## Tuning the density of TiTa3Co8 (P3m1) by varying the strain along [0001] under uniaxial stress

We sought the strain along [0001] under uniaxial stress at which the density of TiTa3Co8 (P3m1) reaches 12.393 g/cm³, within 0.009 g/cm³. The density was calculated with LDA in VASP 6.6.1. Only -1.5, -0.75, 0, +0.75 and +1.5 % are available as settings for the runs.

The run at +0.75 % gives 12.438 g/cm³.

It is known that stretching a crystal usually lowers its density. The result so far was too high, so the next setting was +1.5 %. This gave 12.394 g/cm³. This meets the target within the tolerance. The search required two runs.